### Finding the thickness of a hydrogen-capped film with (10-10) faces at which GeC (wurtzite) has the wanted ionisation energy

Using PBE+D3(BJ) in GPAW, we search for the thickness of a hydrogen-capped film with (10-10) faces that brings the ionisation energy of GeC (wurtzite) to 4.395 eV, accepting any result within 0.006 eV. We did not relax the structures with the same method. They had been relaxed with PBE before these calculations. The calculations can be done at 8.4, 11.3, 14.1 and 16.9 Å and at no other settings.

Our first calculation was done at 14.1 Å. It gives 4.363 eV. The result falls short of the target, but one run alone cannot show which way to move. We therefore ran 11.3 Å, which gives 4.398 eV. The value is within the tolerance, and we stopped the search at this point, after two runs in total.